The task is to find the share of Si replaced by Ge at which Si (diamond) has a Poisson's ratio of 0.196, to within 0.001. The calculations use r2SCAN in GPAW. Our choice is restricted to 0, 25, 62.5, 87.5 and 100 %, because these are the only settings at which a run can be done.

The first run, at 0 %, gives 0.214. The first run used a setting at one end of the range, and its value came out too high. That leaves only settings on one side, so the next run uses 25 %, which gives 0.209. From the last two runs, a straight line suggests 90 %. We take the nearest available setting, 87.5 %, and obtain 0.199. That step helped but did not reach the target, so we continue to 100 % and get 0.196. This is close enough to 0.196, so the search is complete after four runs.

The table below lists every run described above, in the order in which it was made.

<table>
<tr><th>share replaced (%)</th><th>Poisson's ratio</th></tr>
<tr><td>0</td><td>0.214</td></tr>
<tr><td>25</td><td>0.209</td></tr>
<tr><td>87.5</td><td>0.199</td></tr>
<tr><td>100</td><td>0.196</td></tr>
</table>